At what biaxial strain in the (11-20) plane does the mean nearest-neighbour distance of Mg3HgSe2S2 (P3m1) come to 2.482 Å, within 0.001 Å? To find out, we ran LDA calculations in SIESTA 5.4.2 at several settings. The calculations can only be carried out at -3, -2, -1 and 0 %, so the answer has to come from among these settings.

A first run at -2 % comes out at 2.478 Å. Our current value is too low. Physics points the way here: stretching a crystal usually moves its atoms apart. Following that, we moved to 0 % and obtained 2.493 Å. Fitting a straight line through the two most recent results gives about -1.5 %, and the nearest setting, -1 %, yields 2.485 Å. We have to stop here without a match. The settings -2 % and -1 % sit next to each other, and their results bracket the target of 2.482 Å, but both miss it by more than the tolerance allows. The better one is -1 %, at 2.485 Å, and a straight line between them crosses the target near -1.4 %.

Taken together, the calculations above make up the following sequence of runs.

```
strain (%)	mean nearest-neighbour distance (Å)
-2	2.478
0	2.493
-1	2.485
```